Searching point defects in crystals that contain tantalum for a target maximum gap near the Fermi level

This section searches 10 point defects in crystals that contain tantalum for one whose maximum gap near the Fermi level is 1.017 eV, within 0.100 eV. Each candidate is calculated in turn with PBEsol in Quantum ESPRESSO 7.5.

For each candidate, the distance to the site's neighbours is already known from earlier calculations and is given below.

```
candidate  crystal structure                      defect  mean distance to neighbours (Å)
K3TaO8                 I-42m  Na-doped, cell of 24 atoms                           2.6910
Ta2NbVO10                 Pm                       10% N                           1.8631
LaTa3O9                 C2/m   N-doped, cell of 26 atoms                           1.9633
ScTaO4                 I-4m2  Cl-doped, cell of 30 atoms                           2.4977
Ba4Ta2O9              P6_3/m  La-doped, cell of 30 atoms                           2.3709
TaNbV2O10                 P4                       10% N                           1.7577
TaAlO4                  Cmmm   W-doped, cell of 24 atoms                           1.9645
Na2TaO3                 C2/m  Pb-doped, cell of 36 atoms                           2.4877
Na2TaNbO6                 R3  Hf-doped, cell of 40 atoms                           2.0726
LiTaO3                   R3c  Re-doped, cell of 40 atoms                           2.1050
```

Since earlier results for point defects in crystals that contain tantalum show a larger distance to the site's neighbours mostly going with a larger maximum gap near the Fermi level, the distance to the site's neighbours is used to guide the choice.

Starting with Cl-doped ScTaO4, the calculation gives 2.887 eV. The result lies above the target. The next candidate therefore has a smaller distance to the site's neighbours: Hf-doped Na2TaNbO6, at 2.0726 Å, which gives 4.213 eV. The result for Hf-doped Na2TaNbO6 moved away from the target, against the rule of thumb, so the distance to the site's neighbours is not all that counts. The search continues. With the value too high, a candidate with a smaller distance to the site's neighbours follows. TaNbV2O10 with 10% N, whose distance to the site's neighbours is 1.7577 Å, gives 0.792 eV. The last two results, joined by a straight line, point to a distance to the site's neighbours of about 1.7784 Å. Running Ta2NbVO10 with 10% N (1.8631 Å), the nearest remaining, gives 1.053 eV. This is the crystal sought, since its result meets the target of 1.017 eV.